### Dependence of the mean nearest-neighbour distance of Al3Ni2 (R-3m) on strain along [0001] under uniaxial stress

The task is to locate the strain along [0001] under uniaxial stress for which the mean nearest-neighbour distance of Al3Ni2 (R-3m) equals 2.548 Å, with a tolerance of 0.001 Å. All runs use EAM in LAMMPS. Runs can be carried out at -1, 0, +1 and +2 %, and at no other settings.

Starting at 0 %, the calculation returns 2.536 Å.

Given that stretching a crystal usually moves its atoms apart, and that the present value is too low, the setting +2 % follows. Its result is 2.548 Å.

This lies within the tolerance, and the search ends.